Finding a crystal with a set Young's modulus among crystals with the half-Heusler structure

To find which of 10 crystals with the half-Heusler structure reaches a Young's modulus of 123.82 GPa within 6.00 GPa, we ran PBEsol calculations in GPAW, one candidate at a time. Earlier calculations had given the formation energy for every candidate, as shown in the following table.

\begin{tabular}{lr}
\hline
candidate & formation energy (eV/atom) \\
\hline
NbRhGe & -0.593 \\
VFeSb & -0.280 \\
VFeBi & 0.129 \\
TaFeSb & -0.367 \\
YNiBi & -0.751 \\
TiCoBi & -0.375 \\
NbFeSb & -0.424 \\
HfNiSi & -0.845 \\
NbFeBi & -0.037 \\
BaMgGe & -0.362 \\
\hline
\end{tabular}

The choice followed earlier results for crystals with the half-Heusler structure, in which a higher formation energy was mostly accompanied by a lower Young's modulus.

1. The search began with VFeSb. Its Young's modulus was 178.11 GPa.
2. Since the result was too high, we chose NbFeBi, with a higher formation energy (−0.037 eV/atom). Its result was 168.94 GPa.
3. This was too high, so a crystal with a higher formation energy came next: VFeBi, whose formation energy is 0.129 eV/atom. It gave 93.97 GPa.

The search was closed after three runs without finding a suitable crystal. To reach 123.82 GPa, the formation energy would have had to lie between −0.037 eV/atom and 0.129 eV/atom, going by the rule and the results obtained. The untried candidates all fell outside this range. The closest value recorded was 93.97 GPa, for VFeBi.